Choosing from crystals that contain tin on the basis of band gap

Which of 11 crystals that contain tin has a band gap of 1.397 eV, within 0.060 eV? The band gap is calculated for one candidate at a time with LDA in SIESTA. Structural relaxation had been carried out earlier with r2SCAN.

Each candidate's mean atomic mass, known beforehand, is given in the table below.

```
candidate	mean atomic mass (u)
GeSnSb2Te5 (Cm)	119.21
MgZnSn4O10 (Amm2)	45.28
VSnO4 (Pnc2)	38.94
NiCu2Pd3Sn2 (Pmmm)	92.81
Ge4SnTe2Se3 (I4mm)	90.13
ZrGe2SnO6 (Fm-3m)	45.12
Si6SnC7 (R3m)	26.52
LiSn2BiO6 (R3)	54.93
HfCuSn (P-62m)	120.25
NiAuSn (I4/mmm)	124.79
ZnSn2Pb3Se6 (P4mm)	116.52
```

For crystals that contain tin, earlier calculations indicate that the band gap is mostly smaller where the mean atomic mass is higher. The selection of candidates follows this trend.

HfCuSn is taken first. Its band gap is 0.000 eV.

The result falls short of the target. The next candidate is therefore MgZnSn4O10, whose mean atomic mass is lower at 45.28 u, and it yields 1.368 eV.

With the target of 1.397 eV met within the tolerance, the search ends here, after two runs, with this crystal.